The question here is which strain along [100] under uniaxial stress sets the mean nearest-neighbour distance of CoIrRuW (Pmmm) to 2.6764 Å, within 0.0010 Å, and we answer it with MACE-MPA-0 calculations in MACE. The available settings are -1.5, -0.75, 0, +0.75 and +1.5 %, and no others.

At −1.5 %, the first run yields 2.6502 Å. The current result is too low. It is known that stretching a crystal usually moves its atoms apart. The search accordingly steps to −0.75 %, where the value becomes 2.6567 Å. Drawing a straight line through the last two results, we expect the target at about +1.52 %. The nearest setting, +1.5 %, yields 2.6770 Å. This is close enough to the target of 2.6764 Å, which ends the search after three runs.

The table below lists every run described above in the order in which it was made.

```json
[
  {"strain (%)": -1.5, "mean nearest-neighbour distance (Å)": 2.6502},
  {"strain (%)": -0.75, "mean nearest-neighbour distance (Å)": 2.6567},
  {"strain (%)": 1.5, "mean nearest-neighbour distance (Å)": 2.6770}
]
```